# Finding a target volume per atom among crystals that contain oxygen

Which of 13 crystals that contain oxygen has a volume per atom of 13.7 Å³, within 0.2 Å³? The volume per atom is calculated with vdW-DF-cx in SIESTA 5.4.2, one candidate at a time.

The table below lists the mean atomic mass of each candidate, which is already known.

```json
[
  {"candidate": "ScAgO2 (P6_3/mmc)", "mean atomic mass (u)": 46.21},
  {"candidate": "Ti2NbWO8 (Immm)", "mean atomic mass (u)": 41.71},
  {"candidate": "NbO2F (Amm2)", "mean atomic mass (u)": 35.98},
  {"candidate": "Sr2TiTaO6 (P4/mmm)", "mean atomic mass (u)": 50.01},
  {"candidate": "YClO (P4/nmm)", "mean atomic mass (u)": 46.79},
  {"candidate": "BaNbO3 (cubic perovskite)", "mean atomic mass (u)": 55.65},
  {"candidate": "TiPbSeO2 (P4/mmm)", "mean atomic mass (u)": 73.21},
  {"candidate": "Mg3ZnO4 (Pm-3m)", "mean atomic mass (u)": 25.29},
  {"candidate": "BaSrTi2O6 (Amm2)", "mean atomic mass (u)": 41.67},
  {"candidate": "PdIrO2 (R-3m)", "mean atomic mass (u)": 82.66},
  {"candidate": "TaBiO4 (Cmmm)", "mean atomic mass (u)": 75.65},
  {"candidate": "ZnFeO2 (P-6m2)", "mean atomic mass (u)": 38.31},
  {"candidate": "Ba2I2O (Ibam)", "mean atomic mass (u)": 108.89}
]
```

The choice is guided by earlier results for crystals that contain oxygen: where the mean atomic mass is higher, the volume per atom is mostly larger too.

The first candidate is BaSrTi2O6, and its volume per atom comes out as 12.3 Å³.

Too low. Turning to a higher mean atomic mass, the next candidate is YClO (46.79 u), which gives 16.5 Å³.

Drawing a straight line through the last two points suggests a mean atomic mass of roughly 43.38 u, so Ti2NbWO8 (41.71 u) is next. It gives 11.0 Å³.

Linear estimate: a mean atomic mass near 44.20 u. The closest remaining candidate is ScAgO2 at 46.21 u, which yields 13.7 Å³.

That matches the target of 13.7 Å³, so this is the crystal the search was looking for. Total: four runs.